Target: a bulk modulus of 67.03 GPa, within 1.00 GPa, among 13 crystals of space group P3m1 that contain sulfur. Candidates are computed in turn with Stillinger-Weber in LAMMPS. From earlier calculations, the candidates have the following volumes per atom:

\begin{tabular}{lr}
\hline
candidate & volume per atom (Å³) \\
\hline
Hg3TeS2 & 27.59 \\
Cd5HgSe4S2 & 26.78 \\
ZnCd2HgS4 & 23.51 \\
Cd3TeS2 & 27.59 \\
CdZnS2 & 22.16 \\
Zn2Cd2TeSe2S & 25.75 \\
ZnHg2S3 & 23.20 \\
Cd2Hg6Se3S5 & 26.11 \\
Zn3TeS2 & 22.89 \\
CdHg7Te2S6 & 26.90 \\
CdHg5Te3S3 & 29.08 \\
Zn5HgSe2S4 & 21.67 \\
Cd3HgTe3S & 31.44 \\
\hline
\end{tabular}

Since a larger volume per atom has mostly meant a lower bulk modulus for crystals of space group P3m1 that contain sulfur in earlier results, the next candidate is picked by its volume per atom.

Starting with ZnCd2HgS4, the calculated bulk modulus is 72.79 GPa. This is too high. The next candidate should have a larger volume per atom. Zn2Cd2TeSe2S, at 25.75 Å³, gives 66.86 GPa. This crystal is the one the search was looking for.